The question is at which biaxial strain in the (010) plane the density of CrGaF5 (Immm) reaches 3.713 g/cm³, to within 0.010 g/cm³. We answer it by calculation with SevenNet-0 in SevenNet. We should keep in mind that runs can only be made at the following settings: 0, +1.5, +3 and +4.5 %.

A first run at 0 % yields 3.788 g/cm³. The value so far is too high. Since stretching a crystal usually lowers its density, the next setting should lie on the side this indicates, and so we take +3 %, which gives 3.641 g/cm³.

From a linear estimate based on the last two runs, the target should lie near +1.5 %. The run at +1.5 %, as close as the settings allow, gives 3.714 g/cm³. This result is within the tolerance, so the search is finished.